Task: find the biaxial strain in the (001) plane that brings the minimum direct gap of AlGaInP3 (Imm2) to 2.540 eV. The result may deviate by 0.050 eV. We compute with PBE0@PBE in GPAW. A separate relaxation with PBE gave the crystal structures. We can run the calculation at -1.5, 0, +1.5 and +3 %, and at no other setting.

We start at 0 %. The result is 2.777 eV.

The value is too high. With one run, the direction is unclear. We add a run at +3 %, with result 2.438 eV.

The linear estimate from the last two runs is about +2.1 %. We run the nearest setting, +1.5 %. The result is 2.678 eV.

The search ends without a match. Neighbouring settings +1.5 % and +3 % bracket the target 2.540 eV. Both results lie outside the tolerance. Setting +3 % comes closest, with 2.438 eV. Interpolating between the two gives about +2.4 %.

The next table gives each run from this solution in sequence.

```
strain (%)  minimum direct gap (eV)
0                             2.777
3                             2.438
1.5                           2.678
```